## Identifying, among point defects in crystals that contain sulfur, a crystal with a given change in volume per atom

Among 9 point defects in crystals that contain sulfur, a crystal with a change in volume per atom of -2.66 %, within 0.30 %, was sought by calculating the change in volume per atom of one candidate after another with SevenNet-l3i5 in SevenNet. The candidates and their distance to the site's neighbours, as known from earlier calculations, are set out below.

```json
[
  {"candidate": "GeS2", "crystal structure": "I-42d", "defect": "12.5% Te", "mean distance to neighbours (Å)": 2.5991},
  {"candidate": "MgHgS2", "crystal structure": "R3m", "defect": "12.5% N, +1.5% biaxial strain in the (0001) plane", "mean distance to neighbours (Å)": 2.1505},
  {"candidate": "Ti2CuS4", "crystal structure": "spinel", "defect": "6.25% As", "mean distance to neighbours (Å)": 2.4508},
  {"candidate": "ZnCdHgS3", "crystal structure": "P3m1", "defect": "16.7% Sb", "mean distance to neighbours (Å)": 2.6841},
  {"candidate": "CdAg2SnSe2S2", "crystal structure": "Fmm2", "defect": "12.5% Zn", "mean distance to neighbours (Å)": 2.4617},
  {"candidate": "MgSn2Se2S", "crystal structure": "P-3m1", "defect": "N-doped, cell of 24 atoms", "mean distance to neighbours (Å)": 2.8297},
  {"candidate": "In2CS", "crystal structure": "R3m", "defect": "Ti-doped, cell of 28 atoms", "mean distance to neighbours (Å)": 2.0452},
  {"candidate": "Mg2ZnCdS4", "crystal structure": "Pm", "defect": "Sb-doped, cell of 32 atoms", "mean distance to neighbours (Å)": 2.6779},
  {"candidate": "Pb4SeS3", "crystal structure": "Cmmm", "defect": "6.25% Al, +1.5% biaxial strain in the (001) plane", "mean distance to neighbours (Å)": 2.6499}
]
```

Among point defects in crystals that contain sulfur, a larger distance to the site's neighbours has in earlier results mostly gone with a larger change in volume per atom, which served as a guide in choosing the next candidate. For Ti2CuS4 with 6.25% As, the first crystal calculated, the change in volume per atom is 1.01 %. Since the value exceeds the target, the next candidate is MgHgS2 with 12.5% N, whose distance to the site's neighbours is smaller at 2.1505 Å. Its result is -2.53 %. This crystal is therefore the one that was sought, and the search ended there.